For InCuO2 (P4mm), we search for the pressure that gives a lattice parameter c of 3.063 Å within 0.020 Å. The runs use PET-OMat-S in UPET 0.3.1. Calculations are available only at 0, 4, 8, 12 and 16 GPa.

The search begins at 0 GPa, with a result of 3.372 Å. So far the value is too high. The next setting is 4 GPa, chosen because pressure usually shortens the lattice parameters. It gives 3.128 Å. Still short of the target. A run further on, at 8 GPa, yields 3.012 Å. No setting meets the tolerance. The target of 3.063 Å lies between the results for 4 GPa and 8 GPa, two neighbouring settings. The closer one is 8 GPa, with 3.012 Å. A straight line between the two results reaches the target near 6.2 GPa.